Which of 14 films that contain lanthanum has a surface energy of 1.544 J/m², within 0.040 J/m²? The surface energy is calculated for one candidate at a time, with PET-MAD-S 1.6 in UPET. Each candidate has a known mean nearest-neighbour distance from earlier calculations. See the table.

| candidate | crystal structure | film | mean nearest-neighbour distance (Å) |
|---|---|---|---|
| KLaTiO4(100) | P4/nmm | 3.8 Å | 2.0617 |
| LaB5C(110) | P4mm | 8.8 Å | 1.8195 |
| La2Sb(100) | I4/mmm | 4.6 Å | 3.1885 |
| Ac3La(111) | Cu3Au type | 6.3 Å | 3.6557 |
| LaCu2Ge2(100) | I4/mmm | 4.2 Å | 2.5304 |
| SrLa(11-20) | WC type | 3.9 Å | 3.6770 |
| Th3LaZn2(110) | Fmm2 | 4.8 Å | 2.9514 |
| LaCoO3(11-20) | R-3c | 5.4 Å | 1.9558 |
| LaNi2Si(11-20) | R-3m | 8.0 Å | 2.4474 |
| Sr2LaTaAs4(100) | C2/m | 14.3 Å | 2.7803 |
| LaScGe(100) | I4/mmm | 6.5 Å | 2.9447 |
| LaTe(001) | rock salt | 9.6 Å | 3.1438 |
| La3ScIn2(10-10) | P-3m1 | 4.8 Å | 3.2121 |
| Li3LaSbP(11-20) | P3m1 | 8.9 Å | 2.6183 |

Earlier results for films that contain lanthanum help here. In these, the surface energy is mostly lower when the mean nearest-neighbour distance is larger.

Start with La2Sb(100). The result is 0.831 J/m². Too low. Next is LaNi2Si(11-20), whose mean nearest-neighbour distance is smaller (2.4474 Å). The result is 1.521 J/m². This is the crystal we were looking for.